### The density of states near the Fermi level of films with (010) faces that contain silicon: a search for a target value

Which crystal should we pick? The candidates are 10 films with (010) faces that contain silicon. The goal is a density of states near the Fermi level of 0.452 states/eV per atom, within 0.020 states/eV per atom. We compute the density of states near the Fermi level of each candidate separately, with PBEsol in GPAW.

Before we start, here is the mean nearest-neighbour distance of each candidate, taken from earlier calculations.

| candidate | crystal structure | film | mean nearest-neighbour distance (Å) |
|---|---|---|---|
| Si3Ge3PbC(010) | Cm | 11.5 Å | 2.1714 |
| Ba6SiGe3Pb2(010) | – | 8 Å, Pb at the surface | 3.0021 |
| ZrSi(010) | Cmcm | 14.8 Å | 2.6254 |
| HfNiSiGe(010) | P2_1/m | 5.5 Å | 2.3780 |
| ScVSiGe(010) | Pmc2_1 | 15.2 Å | 2.5137 |
| Ba2SiGe(010) | – | 8 Å, Si at the surface | 2.9281 |
| ScNbSiGe(010) | Pmc2_1 | 15.5 Å | 2.5624 |
| ZrPtSi2(010) | Pmc2_1 | 6.9 Å | 2.5113 |
| WSiGe(010) | Pmmn | 16.0 Å | 2.6061 |
| TiTaSi4(010) | Amm2 | 7.1 Å | 2.4709 |

We can use a trend seen in films with (010) faces that contain silicon. Those with a larger mean nearest-neighbour distance mostly have a higher density of states near the Fermi level.

First up: ScVSiGe(010). We get a density of states near the Fermi level of 0.823 states/eV per atom.

Above the target, so the next candidate should have a smaller mean nearest-neighbour distance. Si3Ge3PbC(010), at 2.1714 Å, gives 0.299 states/eV per atom.

With the result below the target, the search moved to TiTaSi4(010), whose mean nearest-neighbour distance is larger at 2.4709 Å, and obtained 0.466 states/eV per atom.

We have found the crystal we were looking for. The search is over.